We look for a Young's modulus of 32.3 GPa, within 1.0 GPa, among 13 crystals that contain bromine. Each candidate gets its own PBE calculation in GPAW 26.7.0. Earlier calculations give the mean nearest-neighbour distance for each candidate. The values are listed below.

```
candidate           mean nearest-neighbour distance (Å)
K2Na2PBr (P4mm)                                    3.03
LiAg3Br4 (C2/m)                                    2.86
Cs2CaZnBr6 (Fm-3m)                                 2.94
Cs5RbBr6 (P2/m)                                    3.75
NaBr (rock salt)                                   3.02
Na4BrF3 (Pm-3m)                                    2.61
CuBr (wurtzite)                                    2.48
Li4BrCl3 (Cmmm)                                    2.60
LiBr (rock salt)                                   2.76
Cs2Li2Br3Cl (P4mm)                                 2.80
CuAgBr2 (R3m)                                      2.54
Sc2PBrCl2 (P4/mmm)                                 2.56
NaCuBr2 (P4/mmm)                                   2.84
```

We rely on a trend seen in crystals that contain bromine. There, the Young's modulus is mostly lower when the mean nearest-neighbour distance is larger. The trend applies only to crystals that contain bromine.

First comes K2Na2PBr. The calculated Young's modulus is 19.0 GPa.

The value falls short. A smaller mean nearest-neighbour distance should help, so Cs2Li2Br3Cl (2.80 Å) is next. It gives 15.1 GPa.

Contrary to the rule of thumb, Cs2Li2Br3Cl moved the result away from the target. The mean nearest-neighbour distance does not account for everything. More candidates follow. Since the result is too low, the next choice is CuBr, with a smaller mean nearest-neighbour distance of 2.48 Å. The calculation gives 31.8 GPa.

This is within the tolerance. The search is complete.